**Finding a crystal with a chosen volume per atom among crystals that contain sulfur**

The question here is which of 10 crystals that contain sulfur has a volume per atom of 18.84 Å³, within 0.30 Å³. We calculate the volume per atom for one candidate at a time, using PET-OMat-S+D3(BJ) in UPET. For every candidate we already know the mean atomic mass, as listed below.

| candidate | structure | mean atomic mass (u) |
|---|---|---|
| WMoSe3S | Pmn2_1 | 91 |
| CdHg3S4 | P3m1 | 105 |
| InS | P-6m2 | 73 |
| Hg2SeS | P3m1 | 128 |
| Ga4TeSeS2 | P3m1 | 69 |
| GaSb3Te2SeS3 | Cm | 87 |
| AlGa2InS6 | R3 | 47 |
| NaInS2 | R-3m | 50 |
| Zn6SeS5 | P-62m | 53 |
| W3MoSe4S4 | Cm | 91 |

In crystals that contain sulfur, as earlier results show, the volume per atom is mostly larger when the mean atomic mass is higher. This served as our guide in the search.

The search begins with GaSb3Te2SeS3. Its volume per atom is 25.67 Å³.

Too high, so we move to a lower mean atomic mass. The candidate AlGa2InS6 has 47 u and gives 18.76 Å³.

Since this crystal meets the target, we stop here.